Among 12 crystals of space group P3m1, we seek a crystal whose minimum direct gap equals 1.41 eV to within 0.10 eV. Candidates are calculated one after the other with r2SCAN, using VASP 6.6.1.

For each candidate, the table below gives the volume per atom obtained in previous calculations.

<table>
<tr><th>candidate</th><th>volume per atom (Å³)</th></tr>
<tr><td>SiC2</td><td>8.9</td></tr>
<tr><td>Lu2YSc3O9</td><td>12.1</td></tr>
<tr><td>Mg2HgTe2S</td><td>30.5</td></tr>
<tr><td>Mg3HgSe2S2</td><td>25.2</td></tr>
<tr><td>Al2In3BN6</td><td>12.3</td></tr>
<tr><td>Y3Sc2InN6</td><td>13.2</td></tr>
<tr><td>HgPbTeS</td><td>35.0</td></tr>
<tr><td>NaAu2Br2Cl</td><td>23.6</td></tr>
<tr><td>LiYSeO</td><td>18.9</td></tr>
<tr><td>Mg4Te2SeS</td><td>28.8</td></tr>
<tr><td>Cd6Te2Se3S</td><td>30.3</td></tr>
<tr><td>Cd3HgSe4</td><td>29.1</td></tr>
</table>

Earlier results for crystals of space group P3m1 show that those with a larger volume per atom mostly have a smaller minimum direct gap. This guides the choice of the next candidate. Starting with Lu2YSc3O9, one obtains 4.34 eV. Too high a result calls for a larger volume per atom. The candidate HgPbTeS, at 35.0 Å³, gives 0.47 eV. A straight line through the last two results places the target at a volume per atom of about 29.4 Å³. Of the remaining candidates, Cd3HgSe4 comes nearest (29.1 Å³), and it gives 0.46 eV. The rule of thumb fails for Cd3HgSe4, whose result moved away from the target. Factors other than the volume per atom evidently contribute, and further candidates are examined. Since the value is too low, the search moves to a smaller volume per atom and takes NaAu2Br2Cl (23.6 Å³), which yields 0.30 eV. Against the expected tendency, NaAu2Br2Cl lies further from the target than the previous candidate. The volume per atom is thus not the only factor, and the search goes on. Being below the target, the result points to a crystal with a smaller volume per atom. For Y3Sc2InN6, with 13.2 Å³, the calculation gives 1.41 eV. The crystal thus meets the target of 1.41 eV, and no further candidate is examined.